# Setting the biaxial strain in the (001) plane to get the target minimum direct gap for TiO2 (I4_1/amd)

I wanted to find the biaxial strain in the (001) plane at which TiO2 (I4_1/amd) has a minimum direct gap of 2.60 eV (tolerance 0.02 eV), so I ran CP2K 2026.2 with PBEsol at several settings. Of all the settings, only -3, -2, -1 and 0 % are open to me for runs.

I started at 0 % and got 2.39 eV.
The value from my first run was too low, and that run had used the last setting available in that direction. That left one side only, so I tried -2 % and got 2.54 eV.
The last two runs, joined by a straight line, point to about -2.8 %. I went with -3 %, the closest I could do, which gave 2.64 eV.
I could not find a setting within the tolerance. The target, 2.60 eV, lies between what I got for -3 % and for -2 %, which are next to each other in the list. -3 % is closer, with 2.64 eV, and linear interpolation suggests the target would be reached near -2.6 %.